The task is to find the strain along [100] under uniaxial stress at which the uniaxial stress of CoRu3Si4 (Pm) reaches 2.808 GPa, within 0.400 GPa. We answer it with PBE calculations in VASP. Here the available settings are -1.5, -0.75, +0.75 and +1.5 %, and results exist for no others.

We begin at -0.75 % and obtain -2.156 GPa. We know that more stretching needs more tensile stress. With the value so far too low, this tells us to continue with +1.5 %, and that run yields 3.993 GPa.

A linear estimate based on the last two runs gives about +1.07 %. The nearest possible setting, +0.75 %, yields 2.045 GPa. Since no further setting lies between +0.75 % and +1.5 %, and neither of their results is within the tolerance of the target, no setting satisfies the condition. The closest is +0.75 %, which gives 2.045 GPa. Linear interpolation between the two results suggests that 2.808 GPa would be met at about +1.04 %.